## Selecting one of the crystals of two elements by its band gap

The search covers 13 crystals of two elements. Target: a band gap of 0.8 eV, within 0.1 eV. Each run is one MGGAC calculation in VASP for one candidate. These calculations start from structures relaxed with HSE06. The table below gives the mean atomic mass of all candidates. These values are known beforehand.

```json
[
  {"candidate": "HgSe", "structure": "P3_221", "mean atomic mass (u)": 139.8},
  {"candidate": "Cu3N", "structure": "ReO3 type", "mean atomic mass (u)": 51.2},
  {"candidate": "SiC", "structure": "P6_3mc", "mean atomic mass (u)": 20.0},
  {"candidate": "WO3", "structure": "Pbcn", "mean atomic mass (u)": 58.0},
  {"candidate": "Cu3As", "structure": "ReO3 type", "mean atomic mass (u)": 66.4},
  {"candidate": "SiGe", "structure": "zinc blende", "mean atomic mass (u)": 50.4},
  {"candidate": "SnO2", "structure": "rutile", "mean atomic mass (u)": 50.2},
  {"candidate": "ZnS", "structure": "P6_3mc", "mean atomic mass (u)": 48.7},
  {"candidate": "Ga2S3", "structure": "Cc", "mean atomic mass (u)": 47.1},
  {"candidate": "Nb2O5", "structure": "C2/m", "mean atomic mass (u)": 38.0},
  {"candidate": "BP", "structure": "zinc blende", "mean atomic mass (u)": 20.9},
  {"candidate": "PbS", "structure": "rock salt", "mean atomic mass (u)": 119.6},
  {"candidate": "GeS2", "structure": "I-42d", "mean atomic mass (u)": 45.6}
]
```

Earlier results for crystals of two elements give a useful rule. A higher mean atomic mass mostly comes with a smaller band gap. So the mean atomic mass guides the choice. For WO3, the first candidate, the band gap is 2.1 eV. Too high. We move to a higher mean atomic mass and pick PbS, whose mean atomic mass is 119.6 u. This gives 0.8 eV. This is the crystal we wanted. It took two runs.